Among 16 crystals of space group P3m1, one with a minimum optical phonon frequency of 37 cm⁻¹ (tolerance 4 cm⁻¹) is sought. Candidates are calculated one by one using PET-OMat-S in UPET. The bulk modulus of each candidate is known from earlier calculations and is listed below.

```
candidate   bulk modulus (GPa)
Sc2AlInN4                  140
K3NaHg8                     14
ZrHf2MoN4                  241
Fe3Ni2Pt                   179
Al3CoIr4                   219
Mg3Cd3TeS5                  49
Ta2WMoP4                   207
MgZn3Cd2O6                 108
MgCdHgS3                    53
WMoB                       261
Ta3NbC2N2                  222
ZrTiMoN3                   270
Ni2AuPtSi2                 138
ZnHg2Te2S                   39
Ni2CuIr3                   243
TiNbN2                     209
```

Guiding rule, from earlier results for crystals of space group P3m1: the bulk modulus and the minimum optical phonon frequency mostly rise together, so a higher bulk modulus points to a higher minimum optical phonon frequency.

The search begins with Fe3Ni2Pt, for which the result is 108 cm⁻¹. Since the result is above target, ZnHg2Te2S is chosen for its lower bulk modulus of 39 GPa. It gives 18 cm⁻¹. Fitting a straight line to the last two results gives a bulk modulus near 69 GPa. MgCdHgS3, with 53 GPa, is closest among those left and returns 30 cm⁻¹. Below target. The next candidate, MgZn3Cd2O6, has a higher bulk modulus of 108 GPa and returns 38 cm⁻¹. The value agrees with 37 cm⁻¹ within tolerance, which identifies this crystal as the one being searched for.